Which of 10 point defects in crystals that contain niobium has a substitution energy of -1.3 eV, within 0.2 eV? The substitution energy is calculated with SevenNet-0 in SevenNet, one candidate at a time. The change in volume per atom of every candidate is already known from earlier calculations. The table lists these values.

\begin{tabular}{lrrr}
\hline
candidate & crystal structure & defect & change in volume (\%) \\
\hline
NbN & WC type & Ti-doped, cell of 36 atoms & -0.534 \\
NbAlO4 & Cmmm & N-doped, cell of 24 atoms & 0.769 \\
K3Ta2NbO9 & P4/mmm & Cl-doped, cell of 60 atoms & 1.880 \\
Nb & bcc & W-doped, cell of 32 atoms & -0.415 \\
TaNb3N4 & P-6m2 & O-doped, cell of 32 atoms & -0.237 \\
TaNb3AsP3 & Cm & Ge-doped, cell of 24 atoms & 0.938 \\
NbWC & P3m1 & Mo-doped, cell of 27 atoms & -0.016 \\
YNbNi2Sn2 & R3m & Ca-doped, cell of 24 atoms & 0.108 \\
TaNbAl2O8 & Cm & Zn-doped, cell of 36 atoms & 2.397 \\
Ba2ZrNbO6 & P4/mmm & N-doped, cell of 40 atoms & 0.015 \\
\hline
\end{tabular}

Guide for the search: in earlier results for point defects in crystals that contain niobium, a larger change in volume per atom mostly came with a higher substitution energy. The first candidate is Cl-doped K3Ta2NbO9, with a substitution energy of 2.7 eV. This is too high, so the next candidate has a smaller change in volume per atom: Ca-doped YNbNi2Sn2, at 0.108 %. It gives 0.7 eV. Above the target: the next choice is W-doped Nb, with a smaller change in volume per atom of -0.415 %, giving -0.3 eV. The value exceeds the target. A crystal with a smaller change in volume per atom is next, Ti-doped NbN with -0.534 %, and it gives -1.2 eV. That meets the tolerance. The search ends here after four runs.